We sought which of 14 crystals that contain mercury has a longitudinal speed of sound of 3.369 km/s, within 0.050 km/s, calculating the longitudinal speed of sound one candidate at a time with Stillinger-Weber in LAMMPS.

The following table lists the mean atomic mass, already known, for each of the candidates.

| candidate | mean atomic mass (u) |
|---|---|
| CdHg5S6 (P31m) | 109.0 |
| Zn5HgTe5S (P3m1) | 99.8 |
| Hg4Te2SeS (Pmm2) | 146.1 |
| ZnHg2Te3 (I2_12_12_1) | 141.6 |
| Zn3Hg3Se5S (P3m1) | 102.1 |
| CdHg3S4 (P-43m) | 105.3 |
| CdHg4Te5 (I-4m2) | 155.3 |
| Zn3HgSe4 (P3m1) | 89.1 |
| ZnCdHgTe3 (Cm) | 126.9 |
| CdHgTeSe (R3m) | 129.9 |
| Cd2HgSeS2 (P3m1) | 94.8 |
| ZnHg4S5 (R3m) | 102.8 |
| Zn3HgSe2S2 (Pmm2) | 77.3 |
| Cd5HgSe3S3 (P3m1) | 91.3 |

For crystals that contain mercury, earlier results indicate that the longitudinal speed of sound is mostly lower where the mean atomic mass is higher. We use this to guide the choice.

1. Calculated first, ZnHg2Te3 has a longitudinal speed of sound of 2.950 km/s.
2. Since the result falls short of the target, we moved to a lower mean atomic mass and calculated CdHgTeSe (129.9 u), obtaining 3.226 km/s.
3. On a linear estimate from the two most recent results, the target corresponds to a mean atomic mass near 123.8 u. The closest remaining candidate is ZnCdHgTe3, at 126.9 u. Its result is 3.239 km/s.
4. With the result below the target, we turned to CdHg5S6, whose mean atomic mass of 109.0 u is lower, and found 3.775 km/s.

The search therefore concludes without finding a suitable crystal. According to the guiding rule and the values obtained so far, the mean atomic mass of the wanted crystal should lie between 109.0 u and 126.9 u, but every untried candidate lies outside this window. The nearest value, 3.239 km/s, was found for ZnCdHgTe3.